**Tuning the mean nearest-neighbour distance of NiCu2Sn (Pm) by varying the shear strain between [001] and [010]**

Using LDA in GPAW 26.7.0, we searched for the shear strain between [001] and [010] at which the mean nearest-neighbour distance of NiCu2Sn (Pm) came to 2.5342 Å, within 0.0007 Å. We were able to run the calculations at 0, +1.5, +3 and +4.5 % and at no other settings.

At 0 %, the first calculation gave 2.5482 Å. Since the first run had been at the end of the available settings and its value was too high, the remaining candidates all lay on one side. Running +3 % next gave 2.5405 Å. A straight line through the last two runs reached the target at about +5.5 %. The nearest available setting was +4.5 %, which gave 2.5338 Å. As this was close enough to 2.5342 Å, the search was finished.